Problem: find the biaxial strain in the (0001) plane for which the in-plane stress of MgZnO2 (P3m1) is 2.7 GPa, within 0.3 GPa. Method: calculations with PBEsol, carried out in VASP. Calculations can only be carried out at the following settings: -1.5, -0.75, +0.75 and +1.5 %.

The search begins with a run at +0.75 %, which gives 1.4 GPa.

It is known that more stretching needs more tensile stress. Since the value so far is too low, this points the search toward +1.5 %, and that setting gives 2.7 GPa.

No more runs are needed, since this result is within the tolerance of the target.